**Setting the transverse strain of Cd2SeS (P4/mmm) by strain along [001] under uniaxial stress**

The transverse strain of Cd2SeS (P4/mmm) depends on the strain along [001] under uniaxial stress. Target: -0.402 %, tolerance 0.040 %. Each run is a PBEsol+D3 calculation in SIESTA 5.4.2. The run grid is fixed at -1.6, -0.8, +0.8 and +1.6 %. Points between these settings cannot be run.

The first run is at -1.6 %. It gives 0.378 %. It is known that a crystal that is stretched in one direction usually shrinks across it. The value is too high, so +0.8 % is the next setting. It gives -0.214 %. A linear estimate puts the target near +1.56 %. The run at +1.6 %, the nearest available, gives -0.427 %. This falls within the tolerance, and the search is done.